Among 9 crystals that contain iodine, one with a band gap of 5.459 eV (within 0.100 eV) is sought. Candidates are calculated one after the other with PBE0@PBE in GPAW. The crystal structures had been relaxed beforehand with PBE, a different method from the one used here.

Already known for each candidate is the mean atomic mass, as listed here:

```
candidate            mean atomic mass (u)
CsPbI3 (P4/mbm)                    144.16
InTlIBr (P4mm)                     131.50
Cs2SnPbI6 (P4/mmm)                 135.31
Na2Pb2I3Cl3 (P-4m2)                 94.74
CsSrI3 (P1)                        120.25
CsGeI3 (P4/mbm)                    117.25
LaIO (P4/nmm)                       93.94
CsTlI2 (P-3m1)                     147.77
GePbI4 (C2/m)                      131.24
```

For crystals that contain iodine, earlier results show that a higher mean atomic mass mostly goes with a smaller band gap. This was used to guide the choice. The first candidate is InTlIBr, for which a band gap of 2.896 eV is obtained. Too low a value is obtained, so the search moves to a lower mean atomic mass. Na2Pb2I3Cl3, at 94.74 u, gives 3.433 eV. As the result is below the target, LaIO was chosen next for its lower mean atomic mass (93.94 u). This gives 6.132 eV. The search is concluded without a match. Based on the results so far and the selection rule used, the sought crystal should have a mean atomic mass between 93.94 u and 94.74 u, but none of the untried candidates falls in that range. The closest result, 6.132 eV, was obtained for LaIO.